# Search among films with (001) faces for a chosen electron affinity

PBE calculations in GPAW 26.7.0 are used to find, among 10 films with (001) faces, one with an electron affinity of 3.329 eV. A result within 0.100 eV counts as a match. Candidates are calculated one by one. The crystal structures had been relaxed with PBEsol before these calculations.

Below is the band gap for every candidate. These values were calculated earlier.

```
candidate        crystal structure                    film  band gap (eV)
PbSe(001)                rock salt                  15.2 Å           0.66
SnF2(001)                 P4_12_12                   6.1 Å           2.87
KCl(001)                 rock salt                  12.5 Å           4.96
YGaO3(001)                    C2/m                  18.1 Å           1.73
RbAuTe(001)                   Pmma                  21.6 Å           1.48
Zn3W3Se4O8(001)                  –  7 Å, Se at the surface           0.34
Ta2VN5(001)                      –  10 Å, V at the surface           0.97
Ti2SeO3(001)                     –  9 Å, Se at the surface           1.67
Li2CO3(001)                   C2/c                  11.2 Å           5.05
AlN(001)                 rock salt                   4.0 Å           3.00
```

Earlier results for films with (001) faces show that a larger band gap mostly goes with a smaller electron affinity. This guides the choice of candidates. Starting with Li2CO3(001) gives 1.021 eV. Below the target. The search turns to YGaO3(001), whose band gap is 1.73 eV, a smaller value. Its result is 4.912 eV. A straight line through the last two results puts the target at a band gap of about 3.08 eV. Of the candidates left, AlN(001) comes nearest, with 3.00 eV. It gives 1.935 eV. A linear estimate from the last two results gives a band gap of about 2.41 eV. The closest remaining candidate is SnF2(001), at 2.87 eV. The result is 2.455 eV. Search closed without a match after four runs. The results so far and the search rule put the wanted band gap between 1.73 eV and 2.87 eV. No untried candidate has a band gap in that interval. The closest result was that of SnF2(001), at 2.455 eV.